Finding the biaxial strain in the (100) plane that gives TiTa (P4/nmm) a target density

Target: a density of 11.12 g/cm³ for TiTa (P4/nmm), within 0.03 g/cm³. Setting varied: biaxial strain in the (100) plane. Each run is calculated with SCAN in VASP 6.6.1. Calculations can be performed at -3, -1.5, 0, +1.5 and +3 % only.

A first calculation at 0 % gives 11.00 g/cm³. The current value is too low. Since stretching a crystal usually lowers its density, the next run uses −1.5 %, which gives 11.12 g/cm³. This value is close enough to the target, and the search stops here.